## Screening crystals that contain arsenic by volume per atom

The aim was to find, among 9 crystals that contain arsenic, one whose volume per atom is 24.6 Å³ to within 0.2 Å³, calculating candidates one after another with PBEsol in GPAW.

We already had the mean atomic mass of each candidate, listed here.

```
candidate,structure,mean atomic mass (u)
AsP,R3m,53
Sr4As2O,I4/mmm,74
Ga2SbAs,P-4m2,84
MgGeAsP,P-4,51
Al3GaIn4As8,I-4m2,76
KNa2As,Heusler,40
BaAsBr,Cc,97
Y2AsPO8,I-42d,34
AlIn3SbAs3,R3m,90
```

Among crystals that contain arsenic, a higher mean atomic mass has mostly gone with a larger volume per atom in earlier results, and this guides which candidate to try.

The first candidate is AlIn3SbAs3, whose volume per atom comes out as 28.1 Å³. The value is above the target, and the next candidate therefore has a lower mean atomic mass. For Sr4As2O, with 74 u, the result is 26.9 Å³. A linear estimate from the last two results points to a mean atomic mass of about 43 u. Among those left, KNa2As (40 u) is closest, with a result of 24.6 Å³. This lies within the tolerance around the target of 24.6 Å³, so this crystal is the one sought, found after three runs.